Candidate search by formation energy across crystals of space group C2/m

This memo reports a search among 15 crystals of space group C2/m for one with a formation energy of −1.8048 eV/atom, to within 0.1000 eV/atom. Candidates are calculated one after another with PBE using SIESTA 5.4.2.

Known values of mean atomic mass for all candidates are given in the following table.

```
candidate   mean atomic mass (u)
Li2ScBiS4                  49.51
PtMoPb2H12                 44.85
Sc4Al3N7                   25.63
YGaO3                      41.33
Li2ScAsS4                  32.75
CrPdO2                     47.60
W2Mo5                     121.06
LiHf2BiO6                  66.89
FeCo2S4                    43.14
Ga2Pt3Sb2                 138.32
ZrV2N3                     39.19
ZrTi5N6                    34.55
Fe2CoNi4Pd                 63.98
HfTa2Mo2C5                 79.23
W3Mo4                     133.62
```

Among crystals of space group C2/m, a higher mean atomic mass has mostly gone with a higher formation energy in earlier results, and the search uses this as a guide. First up is FeCo2S4, at −0.4472 eV/atom. The value is above target. A lower mean atomic mass should help, so Li2ScAsS4 (mean atomic mass 32.75 u) was run next and gives −1.2589 eV/atom. Linear estimate from the last two results: a mean atomic mass of about 25.76 u. The closest candidate left is Sc4Al3N7, at 25.63 u, which yields −1.7787 eV/atom. Since this crystal fits, the search stops after three runs.